### Ga6In2Se5S3 (P3m1): finding the right biaxial strain in the (0001) plane for a target mean nearest-neighbour distance

Task: tune the biaxial strain in the (0001) plane until Ga6In2Se5S3 (P3m1) has a mean nearest-neighbour distance of 2.4370 Å, within 0.0010 Å. All runs are r2SCAN+D3(BJ) in VASP. The available settings are limited to -2.25, -1.5, -0.75 and 0 %, and the answer must be sought among these.

First run at 0 %: 2.4556 Å.

With the value too high and knowing that stretching a crystal usually moves its atoms apart, we step over to −1.5 %. That run gives 2.4426 Å.

The linear estimate says about −2.15 %. We ran the nearest available setting, −2.25 %, and got 2.4364 Å.

That matches 2.4370 Å within the tolerance. Search finished.